We sought the biaxial strain in the (001) plane at which the density of ZrHf3Se2S6 (Pm) reaches 5.665 g/cm³, within 0.020 g/cm³, using PBE+D3(BJ) calculations in VASP. The calculations are limited to 0, +1.5, +3 and +4.5 %.

The first run, at 0 %, gave 6.068 g/cm³. So far the result is too high. It is known that stretching a crystal usually lowers its density. The search therefore moves to +3 %. There the value is 5.795 g/cm³. A straight line through the last two runs reaches the target at about +4.4 %. The nearest available setting is +4.5 %, which gave 5.672 g/cm³. The target of 5.665 g/cm³ was met at +4.5 %, with 5.672 g/cm³, after three runs.